Searching crystals that contain aluminium for a target minimum direct gap

Among 13 crystals that contain aluminium, you look for a minimum direct gap of 3.089 eV, with a tolerance of 0.100 eV. The calculations run one by one in PySCF 2.15.1 with LDA. You start from structures that were already relaxed with PBEsol.

You start from the known mean atomic masses of the candidates, listed below.

```
candidate            mean atomic mass (u)
AlBAs2 (R3m)                         46.9
AlGa2InO6 (R3)                       37.7
Al2GaIn3P6 (P3m1)                    54.5
Al3GaSb2As2 (P-4m2)                  68.0
GaAlAs2 (P3m1)                       61.6
Al2In3P5 (R3m)                       55.3
Sc2AlGaN4 (P3m1)                     30.3
Al2Ga2AsP3 (Amm2)                    45.2
AlP (zinc blende)                    29.0
AlGaIn4N6 (P3m1)                     53.3
Ba2AlSbO6 (Fm-3m)                    51.9
Al2InAsP2 (P3m1)                     50.9
ScAl3O6 (P-3m1)                      22.2
```

We pick candidates with a simple rule that holds for crystals that contain aluminium: a higher mean atomic mass usually comes with a smaller minimum direct gap.

The search begins with GaAlAs2. The calculation yields a minimum direct gap of 0.594 eV. The value is too low. Next is Sc2AlGaN4, whose mean atomic mass of 30.3 u is lower, and the result is 2.804 eV. A straight line through the last two results puts the target at a mean atomic mass of about 26.3 u. Of the candidates left, AlP comes nearest with 29.0 u, and it gives 3.059 eV. The value is close enough to 3.089 eV, so this crystal is the answer.